**On the biaxial strain in the (100) plane at which In2NiAu (P2/m) attains a set volume per atom**

Sought: the biaxial strain in the (100) plane at which the volume per atom of In2NiAu (P2/m) reaches 19.46 Å³, within 0.03 Å³. This is answered by calculations with PBEsol in GPAW 26.7.0. The available settings are limited to -1.5, -0.75, 0, +0.75 and +1.5 %.

The search begins at 0 %, which gives 19.34 Å³.

The value so far is too low. Since stretching a crystal usually gives it more volume, +1.5 % was run next. It gave 19.63 Å³.

A straight line through the last two runs reaches the target at about +0.62 %. The nearest available setting, +0.75 %, gives 19.47 Å³.

With this, the target of 19.46 Å³ is matched within the tolerance. The search ends here.

A summary of every run is given below, in the order of execution.

| strain (%) | volume per atom (Å³) |
|---|---|
| 0 | 19.34 |
| 1.5 | 19.63 |
| 0.75 | 19.47 |